Which of 11 crystals that contain potassium has a formation energy of -1.029 eV/atom, within 0.050 eV/atom, is determined by calculating the formation energy of one candidate at a time with PBEsol in VASP.

For each candidate, the volume per atom from earlier calculations is given in the following table.

| candidate | volume per atom (Å³) |
|---|---|
| KHf2TiO6 (Amm2) | 13.504 |
| KGaS2 (I-42d) | 24.727 |
| KCuS2 (Cmcm) | 28.621 |
| K3VBi2O9 (P4/mmm) | 13.661 |
| K2AuPCl6 (Fm-3m) | 24.837 |
| K2Li2I2O (I4/mmm) | 28.673 |
| K5CuSb2 (R-3m) | 34.945 |
| KAgF3 (cubic perovskite) | 15.943 |
| K4Mg4SbP3 (I4mm) | 26.353 |
| KInSe2 (P-4m2) | 34.335 |
| K3As5O9 (P31m) | 19.974 |

Within crystals that contain potassium, earlier results associate a larger volume per atom mostly with a higher formation energy, which guides the choice.

K5CuSb2 is calculated first. Its formation energy is -0.346 eV/atom. With the value too high, the next choice is KCuS2, whose volume per atom of 28.621 Å³ is smaller. The calculation gives -0.555 eV/atom. A linear estimate from the last two results puts the target near a volume per atom of 14.279 Å³. The nearest remaining candidate is K3VBi2O9 (13.661 Å³), which yields -1.467 eV/atom. A straight line through the last two results places the target at a volume per atom of about 20.846 Å³. Of the remaining candidates, K3As5O9 comes closest, at 19.974 Å³, and gives -1.467 eV/atom. This is below the target, so a crystal with a larger volume per atom is taken next: K2AuPCl6, with a volume per atom of 24.837 Å³. It gives -1.029 eV/atom. This lies within the tolerance, which identifies this crystal as the one sought.